Selecting from films that contain niobium by density of states near the Fermi level

I wanted to find which of 12 films that contain niobium has a density of states near the Fermi level of 0.26 states/eV per atom, within 0.02 states/eV per atom, calculating the density of states near the Fermi level for one candidate at a time with r2SCAN in VASP.

From earlier calculations I already have the mean nearest-neighbour distance for every candidate, as shown in the following table.

\begin{tabular}{lrrr}
\hline
candidate & crystal structure & film & mean nearest-neighbour distance (Å) \\
\hline
Ta2NbC3(10-10) & P-3m1 & 5.4 Å & 2.0383 \\
TiNbO4(100) & I-4m2 & 7.8 Å & 1.8901 \\
TiNbC2(110) & P4/mmm & 4.4 Å & 2.1296 \\
ZrNbC2(11-20) & R-3m & 8.0 Å & 2.1726 \\
Ti2NbWO8(001) & Immm & 3.4 Å & 1.9238 \\
Nb2PtRu(110) & P4/mmm & 6.0 Å & 2.6704 \\
Nb2CrCN2(010) & Imm2 & 4.3 Å & 2.0810 \\
Nb2CN(100) & Imm2 & 4.5 Å & 2.0954 \\
NbAlNi2(110) & Heusler & 4.2 Å & 2.4182 \\
Nb2C(11-20) & CdI2 type & 6.2 Å & 2.1074 \\
NbAlCo2(110) & P4/mmm & 5.9 Å & 2.4966 \\
TiNbAl6(010) & C2/m & 5.7 Å & 2.6836 \\
\hline
\end{tabular}

For films that contain niobium, earlier results show that a larger mean nearest-neighbour distance mostly goes with a higher density of states near the Fermi level, and I choose the next candidate on that basis.

I started with Nb2PtRu(110) and obtained 0.97 states/eV per atom. The result is above the target. Next came TiNbO4(100), with a smaller mean nearest-neighbour distance of 1.8901 Å, which gave 0.26 states/eV per atom. That matches the target of 0.26 states/eV per atom within the tolerance, so this is the crystal I was after.